**The volume per atom of Ba3ZrTi2O9 (P-3m1) as a function of share of Ba replaced by Sr, with a search for a target value**

For Ba3ZrTi2O9 (P-3m1), I want the share of Ba replaced by Sr that puts the volume per atom at 13.080 Å³, within 0.040 Å³. The runs use MACE-MPA-0+D3(BJ) in MACE 0.3.16. Runs were possible only at 0, 33.3, 66.7 and 100 %, so the answer is limited to these settings.

My first run is at 33.3 % and yields 13.319 Å³. The value is too high. With only one run the direction is unknown, so I try 100 % next, which gives 12.818 Å³. A straight line through the last two runs reaches the target at about 65 %. The nearest available setting is 66.7 %, which gives 13.068 Å³. This falls within the tolerance, so I ended the search.

For reference, here are all of these runs in the order in which I carried them out.

| share replaced (%) | volume per atom (Å³) |
|---|---|
| 33.3 | 13.319 |
| 100 | 12.818 |
| 66.7 | 13.068 |